## Which biaxial strain in the (010) plane gives Nb4As3P (C2) the right mean nearest-neighbour distance

The question here is at which biaxial strain in the (010) plane the mean nearest-neighbour distance of Nb4As3P (C2) reaches 2.5961 Å, within 0.0010 Å. We'll answer it with r2SCAN calculations in VASP 6.6.1. Keep in mind that the choices are -1.6, -0.8, 0, +0.8 and +1.6 %. We can't do a run at any other setting.

Starting at 0 %, we get 2.5852 Å.

The value so far is too low, and we know that stretching a crystal usually moves its atoms apart. That points us to +1.6 %, which gives 2.5993 Å.

With the target between the runs at 0 % and +1.6 %, +0.8 % is the natural next step. It gives 2.5932 Å.

Neither +0.8 % nor +1.6 % gets within the tolerance of the target, even though 2.5961 Å falls between their results and there is no setting in between. Of the two, +0.8 % comes closest, at 2.5932 Å. Drawing a line between them, we'd expect to reach the target near +1.18 %.

Here is the whole sequence of runs, first to last.

```
strain (%)  mean nearest-neighbour distance (Å)
0                                        2.5852
1.6                                      2.5993
0.8                                      2.5932
```